# Finding the pressure at which B4As2PN (Pmm2) reached the lattice parameter b we wanted

The question was at which pressure the lattice parameter b of B4As2PN (Pmm2) would reach 6.6507 Å, within 0.0400 Å, and we answered it with LDA calculations in CP2K. Only the settings 0, 1.5, 3, 4.5 and 6 GPa are admissible for the calculations.

To begin with we ran at 0 GPa, and the result was 6.9949 Å. At this point the value was too high. We knew that pressure usually shortens the lattice parameters, so we moved to 1.5 GPa, which gave 6.6616 Å. That was within the tolerance, so we stopped there.